### Setting the volume per atom of Ge4Se3S (Pm) through the strain along [100] under uniaxial stress

For Ge4Se3S (Pm), we look for the strain along [100] under uniaxial stress giving a volume per atom of 24.49 Å³, accepting results within 0.02 Å³. The calculations use rVV10 in the unnamed plane-wave code. Calculations can be carried out only at 0, +1.2, +2.4 and +3.6 %, so any answer is restricted to these settings.

At 0 %, the initial run yields 24.38 Å³. Because stretching a crystal usually gives it more volume and the current value is too low, the workflow selects +2.4 % as the next setting. It returns 24.61 Å³. Drawing a straight line through the two most recent points suggests about +1.1 %. The closest setting that can be used is +1.2 %, yielding 24.50 Å³. With this value inside the tolerance, the workflow finishes.